At what share of O replaced by Se does the density of GeO2 (P3_121) reach 4.034 g/cm³, to within 0.020 g/cm³? This question is addressed here by calculations with SevenNet-0 in SevenNet 0.13.0. The set of settings at which calculations were possible is limited to 0, 66.7, 83.3 and 100 %.

The search begins at 83.3 %, where the value obtained is 4.341 g/cm³.

This value is too high. Since a single run does not indicate in which direction to proceed, a second calculation is made at 0 %, which yields 4.045 g/cm³. Since this agrees with the target of 4.034 g/cm³ to within the tolerance, the search concludes after two runs.